# Screening crystals of space group Im-3 for a chosen maximum atomic spin moment

Calculations with PBE+U in VASP were run on 14 crystals of space group Im-3, one at a time, to find one whose maximum atomic spin moment reached 4.5 μB within 0.2 μB.

Known from previous calculations, the volume per atom of the candidates was as follows.

```
candidate    volume per atom (Å³)
BaMn3Cr4O12                 10.77
CaCr3Ni4O12                  9.98
LaMn4Co3O12                 10.53
LaMg3Mn4O12                 10.36
EuFe4Sb12                   22.97
CaCo3Pt4O12                 11.08
Mn7TlO12                    10.75
SrMn3Sn4O12                 12.53
SrMn3Ni4O12                 10.18
Mn3CdCo4O12                  9.90
Mn4Fe3AgO12                 10.36
GdFe4P12                    13.92
MgMn4Ni3O12                  9.66
NaMn3Ru4O12                 10.79
```

The next candidate was chosen using earlier results for crystals of space group Im-3, in which a larger volume per atom mostly came with a larger maximum atomic spin moment. Started with BaMn3Cr4O12, which gave 4.0 μB. Since the value was too low, the next candidate needed a larger volume per atom. SrMn3Sn4O12, at 12.53 Å³, was run and gave 4.6 μB. Its result lay within the tolerance, so this was the crystal looked for. The search ended after two runs.